## A target minimum direct gap among crystals that contain barium

Which of 16 crystals that contain barium has a minimum direct gap of 0.92 eV, within 0.20 eV? We calculated the minimum direct gap for one candidate at a time with HSE06 in VASP 6.6.1. Previous calculations provide the formation energy for every candidate, listed below.

\begin{tabular}{lr}
\hline
candidate & formation energy (eV/atom) \\
\hline
Ba2TaAsO6 (Fm-3m) & -2.5389 \\
BaBr2 (fluorite) & -2.5172 \\
BaBiO3 (R-3) & -1.8392 \\
BaSnPbO4 (Cmc2\_1) & -1.8610 \\
Ba2MgO3 (P-3m1) & -2.3763 \\
CsBaI3 (Cmcm) & -1.9657 \\
BaHf2PbO6 (Imm2) & -3.1081 \\
Ba2Al3GaO8 (P3) & -2.9931 \\
Ba3SnO4 (Amm2) & -2.3097 \\
Ba4BiPSe (I4mm) & -1.1783 \\
BaMoO4 (I4\_1/a) & -2.6247 \\
Ba2BiPO6 (Fm-3m) & -2.1958 \\
BaScNbSnO6 (R3m) & -2.8118 \\
BaZnO2 (R-3m) & -2.0091 \\
BaSrO2 (P4/mmm) & -2.6593 \\
Ba2ZrSnO6 (Fm-3m) & -2.9139 \\
\hline
\end{tabular}

For crystals that contain barium, earlier results show that a higher formation energy mostly goes with a smaller minimum direct gap. The choice of candidate follows this.

Starting with Ba2ZrSnO6, we obtain 5.99 eV.

Above the target, hence a higher formation energy: Ba4BiPSe, with -1.1783 eV/atom, gives 0.81 eV.

That identifies the crystal sought, and no further candidates are needed.